The strain along the line at right angles to a shortest lattice vector under uniaxial stress needed for a given band gap of MoTe2 (single layer)

Here I looked for the strain along the line at right angles to a shortest lattice vector under uniaxial stress that gives MoTe2 (single layer) a band gap of 1.049 eV, allowing a deviation of 0.009 eV. All runs used PBEsol in Quantum ESPRESSO 7.5. The crystal structures themselves had been relaxed beforehand with a different method, LDA. One thing to be aware of is that the setting cannot be varied freely. Runs are possible at 0, +1.5, +3 and +4.5 % and at no other values.

Starting at 0 %, the value is 1.233 eV. Starting at an extreme setting has a useful consequence here: the value was too high, so every remaining candidate lies on the same side. The next run used +1.5 % and returned 1.188 eV. Moving in the same direction was correct but did not go far enough. At +3 %, further along, the value is 1.119 eV. If the value changed linearly, the target would be reached near +4.5 %. So the next run is at +4.5 %, the nearest setting available, giving 1.050 eV. That is close enough to 1.049 eV, so no further runs were needed.